Target: a volume per atom of 25.819 Å³, within 0.600 Å³, among 15 crystals that contain tin. Each candidate is calculated in turn using PET-OMAD-S in UPET.

Each candidate's mean atomic mass is known in advance:

| candidate | structure | mean atomic mass (u) |
|---|---|---|
| SnPb2S3 | P-3m1 | 104.9 |
| ZnAu2SnSe4 | Ama2 | 111.7 |
| Ge2SnTe2Se | P3m1 | 99.7 |
| CaSnPN | R3m | 50.9 |
| CuAuSn | I4/mmm | 126.4 |
| HfAl2SnO6 | P4/mmm | 44.7 |
| Cu3Au3Sn5Bi | P3m1 | 132.0 |
| Ti2SnPb3O9 | P4mm | 65.3 |
| ZrSnO3 | cubic perovskite | 51.6 |
| GeSn2Te3Se | Cm | 110.3 |
| TiSn | NiAs type | 83.3 |
| SnO2 | I-42d | 50.2 |
| SnN3 | R-3m | 40.2 |
| Si3Sn4C | Pm | 71.4 |
| MgAuSn | half-Heusler | 113.3 |

In crystals that contain tin, as earlier results show, a larger volume per atom mostly accompanies a higher mean atomic mass. The search uses this as a guide. Candidate one is TiSn: 21.383 Å³. As the value is below the target, GeSn2Te3Se is chosen next for its higher mean atomic mass of 110.3 u. It yields 28.893 Å³. Drawing a straight line through the last two points gives a mean atomic mass of roughly 99.2 u. Nearest among the rest is Ge2SnTe2Se (99.7 u), yielding 26.273 Å³. The search ends with this crystal, which meets the target after three runs.